# Setting the lattice parameter a of YTlAu2 (Heusler) by varying the pressure

The pressure at which the lattice parameter a of YTlAu2 (Heusler) reaches 7.0316 Å, within 0.0020 Å, is sought by calculations with r2SCAN in VASP 6.6.1. Calculations are available for 0, 0.5, 1 and 1.5 GPa only.

The search is started at 0 GPa, which gives 7.0443 Å. It is known that pressure usually shortens the lattice parameters. As the current value is too high, 1 GPa is run next and gives 7.0170 Å. A straight line through the last two runs reaches the target at about 0.47 GPa. The nearest available setting, 0.5 GPa, gives 7.0303 Å. The target of 7.0316 Å is met within the tolerance, and the search is stopped.